Selecting a crystal from films with (110) faces by its ionisation energy

Which of 9 films with (110) faces has an ionisation energy of 6.42 eV, within 0.10 eV? The ionisation energy is calculated for one candidate at a time with PBE in VASP. The table below lists the band gap of each candidate, taken from earlier calculations.

\begin{tabular}{lrrr}
\hline
candidate & crystal structure & film & band gap (eV) \\
\hline
MgO(110) & zinc blende & 21.2 Å & 2.873 \\
InAgS2(110) & I-42d & 6.3 Å & 1.493 \\
Ba3ZnP2S(110) & P4/mmm & 6.6 Å & 0.757 \\
GdO(110) & zinc blende & 7.6 Å & 0.243 \\
TiSnSe4(110) & Imma & 5.3 Å & 0.491 \\
GaN(110) & zinc blende & 8.0 Å & 1.399 \\
Sc2Si2O7(110) & C2/m & 5.1 Å & 3.602 \\
Al2Ga3N5(110) & – & 8 Å, Al at the surface & 1.423 \\
Ge2N2O(110) & Imm2 & 11.8 Å & 1.673 \\
\hline
\end{tabular}

Previous results for films with (110) faces point to a common trend, in which candidates with a larger band gap mostly have a higher ionisation energy. This trend is used to pick the next candidate.

Starting with GdO(110), the calculated ionisation energy is 2.89 eV.

The last result falls short of the target, so Sc2Si2O7(110) is calculated next, with a larger band gap of 3.602 eV. It gives 6.91 eV.

The last two results, joined by a straight line, meet the target at a band gap of about 3.193 eV. Of the remaining crystals, MgO(110) (2.873 eV) is closest. It gives 5.52 eV.

At this point the workflow stops. The rule used to choose candidates, together with the results gathered, places the wanted band gap between 2.873 eV and 3.602 eV. None of the candidates not yet computed has a value in that interval, so no further run is started. The nearest result was that of Sc2Si2O7(110), 6.91 eV.